Among 12 crystals of space group I-4m2, we look for one whose volume per atom comes to 31.026 Å³, allowing 0.800 Å³ either way. We calculate the volume per atom with PBEsol in Quantum ESPRESSO, one crystal at a time. To guide the search, we can use the mean atomic mass, which is known for all candidates. Here it is:

\begin{tabular}{lr}
\hline
candidate & mean atomic mass (u) \\
\hline
In2BAsP2 & 62.9 \\
W2Si3C5 & 51.2 \\
Ga3AsN2 & 52.0 \\
LiTaNbInN4 & 56.5 \\
RbCuAgBr4 & 82.4 \\
AlIn2Sb2N & 85.7 \\
Zn4CdSe3S2 & 67.5 \\
Hf2SiGeO8 & 48.8 \\
Ti2SiGeO8 & 27.0 \\
ZrSi2SnO8 & 32.8 \\
Al2GaN3 & 27.6 \\
MgCd4Te3Se2 & 101.5 \\
\hline
\end{tabular}

When we choose among the candidates, a pattern from earlier results helps. In crystals of space group I-4m2, those with a higher mean atomic mass mostly also have a larger volume per atom.

1. To begin, we calculate Zn4CdSe3S2 and obtain a volume per atom of 22.043 Å³.
2. Too low, so next comes AlIn2Sb2N with a higher mean atomic mass of 85.7 u, giving 25.263 Å³.
3. Too low. So the next pick has a higher mean atomic mass. MgCd4Te3Se2, with 101.5 u, gives 31.306 Å³.

This falls within the tolerance, so the search is complete after three runs, and this crystal is our answer.